We're looking among 15 crystals that contain titanium for one with a formation energy of -0.48 eV/atom, to within 0.10 eV/atom. We work through them one by one, using PBEsol in VASP. For each candidate, the mean nearest-neighbour distance is already known from earlier calculations, as shown in the table.

```
candidate              mean nearest-neighbour distance (Å)
ZrTi3O8 (Pm)                                        1.8567
TiCoGe2 (Pmn2_1)                                    2.4364
Ti6GaSiB (P-6)                                      2.4793
HfTiGe2O6 (P4/mmm)                                  2.0926
TiO2 (P6_222)                                       1.8083
Ti5Se3S (Cm)                                        2.5137
Zr2Ti2C3N (R-3m)                                    2.2118
Ti2Ga3 (P4/m)                                       2.6257
TiHg2Se4 (I-4)                                      2.4780
TiRhAs (half-Heusler)                               2.5221
HfTiNbVO8 (Pm)                                      1.9692
ZrHfTiSiSe8 (I-4)                                   2.4466
ZrHfTiSiO8 (I-4)                                    1.8171
TiTaNbN3 (P-62c)                                    2.0629
Ti3Ni2 (P-3m1)                                      2.4953
```

For crystals that contain titanium, a larger mean nearest-neighbour distance has mostly gone with a higher formation energy in earlier results, so that's a useful guide here.

We start with HfTiNbVO8, and its formation energy comes out at -2.96 eV/atom. Too low. Next is Ti2Ga3, whose mean nearest-neighbour distance is larger at 2.6257 Å, and it gives -0.52 eV/atom. That matches the target of -0.48 eV/atom within the tolerance, so this crystal is the one we wanted.